There are 10 crystals that contain iodine to choose from. We want one whose band gap is 3.4 eV, to within 0.1 eV. The band gap is calculated for each candidate in turn, with the unnamed plane-wave code at the PBE+D3(BJ) level. For each candidate, the volume per atom is known from earlier calculations. The table lists these values.

| candidate | structure | volume per atom (Å³) |
|---|---|---|
| NaI | Cmmm | 33.2 |
| CsI | CsCl type | 47.6 |
| CrI3 | BiI3 type | 32.7 |
| KI | CsCl type | 38.0 |
| KI | NiAs type | 43.1 |
| CdI2 | P-3m1 | 35.5 |
| AgI | wurtzite | 34.4 |
| GeI2 | CdI2 type | 35.1 |
| AgI | zinc blende | 34.3 |
| AgI | P6_3mc | 31.1 |

In earlier results for crystals that contain iodine, candidates whose volume per atom is larger mostly have a band gap that is larger. We rely on this when choosing.

1. First up is NaI, with a band gap of 2.5 eV.
2. This is too low. So we pick a crystal with a larger volume per atom: CdI2, at 35.5 Å³. It gives 2.2 eV.
3. With CdI2, the value moved away from the target. This shows that the volume per atom is only a rough guide. Since the value is too low, we look for a larger volume per atom. KI (NiAs type) has 43.1 Å³. It gives 3.9 eV.
4. This is too high. So we pick a crystal with a smaller volume per atom: KI (CsCl type), at 38.0 Å³. It gives 3.4 eV.

This crystal matches the target within the tolerance. The search is done.